We searched 9 crystals of four elements for a Young's modulus of 405.9 GPa within 8.0 GPa, calculating one candidate at a time with PET-OMAD-S in UPET 0.3.1. From earlier calculations, the candidates have the following mean nearest-neighbour distances:

| candidate | structure | mean nearest-neighbour distance (Å) |
|---|---|---|
| Li4Cu3AgS4 | I-42m | 2.3951 |
| Hf2TiCN2 | Imm2 | 2.1971 |
| Hf3TiNi4Sn4 | P-43m | 2.5884 |
| Cs2InAuCl6 | P4/mmm | 2.7359 |
| Cd2Hg3Se2S3 | R3m | 2.5579 |
| MgAlInS4 | Imma | 2.4539 |
| Sc2GaInN4 | R-3m | 2.2121 |
| Ga2In3Sb3As2 | Imm2 | 2.6410 |
| Zn2CdTeSe2 | P3m1 | 2.4919 |

Following earlier results for crystals of four elements, in which a larger mean nearest-neighbour distance mostly came with a lower Young's modulus, the choice is made accordingly. The first candidate is MgAlInS4, with a Young's modulus of 70.3 GPa. Too low. Next is Hf2TiCN2, with the smaller mean nearest-neighbour distance of 2.1971 Å, giving 406.5 GPa. That is within tolerance. This crystal is the one looked for, and the search ends.